The task is to pick, from 10 crystals that contain cobalt, a crystal whose density is 9.1 g/cm³, within 0.2 g/cm³. The density is computed with EAM in LAMMPS 22 Jul 2025, one candidate after another.

Here is the mean atomic mass of every candidate, which is already available.

| candidate | mean atomic mass (u) |
|---|---|
| Fe2Co3Ni3Pd (P31m) | 63 |
| Fe7CoNi5Pt (P4mm) | 67 |
| Fe3Co2Pt7 (P-4m2) | 138 |
| Fe2Co5Cu3 (P3m1) | 60 |
| FeCo2Ni4 (R-3m) | 58 |
| Fe3Co3Pt2 (Pmmm) | 92 |
| Co4NiCu5 (Cm) | 61 |
| FeCoPd2 (I-4m2) | 82 |
| AlCoAgPt (F-43m) | 97 |
| Co5Pd (R32) | 67 |

To choose the next candidate, it helps that for crystals that contain cobalt a higher mean atomic mass has mostly gone with a higher density in earlier results.

First up is Fe2Co5Cu3, and its density is 8.7 g/cm³.

This is too low. Going to a higher mean atomic mass leads to Co4NiCu5, at 61 u, which gives 8.8 g/cm³.

The value is below the target. A crystal with a higher mean atomic mass is needed, so I took Fe2Co3Ni3Pd (mean atomic mass of 63 u), and it gives 9.0 g/cm³.

So this is the one, and the search ends after three runs.